The aim was to identify, among 9 crystals of two elements, a crystal whose band gap equals 0.842 eV to within 0.100 eV. Calculations at the TASK level were run with GPAW 26.7.0 for one candidate at a time. The crystal structures had been relaxed beforehand with HSE06+D3. The mean atomic mass was available for every candidate in advance and is tabulated below.

| candidate | mean atomic mass (u) |
|---|---|
| CO2 (P4_2/mnm) | 15 |
| GaS (R-3m) | 51 |
| Sb2Se3 (Pnma) | 96 |
| AsCl5 (C2/m) | 42 |
| ZrS2 (CdI2 type) | 52 |
| HgCl2 (CdI2 type) | 90 |
| HgCl2 (Pnma) | 90 |
| MoS2 (P6_3/mmc) | 53 |
| Ga2Te5 (C2/m) | 111 |

For crystals of two elements, it was found earlier that the band gap is mostly smaller where the mean atomic mass is higher. This trend is used in selecting candidates.

The first candidate was HgCl2 (Pnma), for which a band gap of 4.287 eV was obtained.

A result above the target was obtained, so Ga2Te5 was selected, having a higher mean atomic mass of 111 u. The calculation gave 0.877 eV.

This crystal is therefore the one that was sought, and the search is ended.